We have been working through 11 crystals of three elements to find one with a volume per atom of 31.5 Å³, within 0.6 Å³, by calculating the volume per atom of each candidate in turn with LDA in SIESTA. We started from the known mean atomic mass of all candidates, given in the table below.

| candidate | structure | mean atomic mass (u) |
|---|---|---|
| GeSn3C2 | P3m1 | 75 |
| Zr4CN | P2/c | 65 |
| V3W2C5 | I-4m2 | 58 |
| In4Sb3N | P-4m2 | 105 |
| Al4As3P | Amm2 | 45 |
| KNbS3 | Amm2 | 46 |
| Hg3Te2Se | I-4m2 | 156 |
| Hf2In2O7 | C2/m | 64 |
| SrCaO2 | Pnma | 40 |
| ZrNbN | P3m1 | 66 |
| NbBiSe4 | Pmn2_1 | 103 |

Among crystals of three elements, a higher mean atomic mass has generally gone together with a larger volume per atom in earlier results, so the search was steered accordingly.

Our starting point was NbBiSe4, for which the calculation gave 25.3 Å³.

The result was too low. We therefore chose a candidate with a higher mean atomic mass, Hg3Te2Se with 156 u, and obtained 31.9 Å³.

That matches the target of 31.5 Å³, and the search was complete.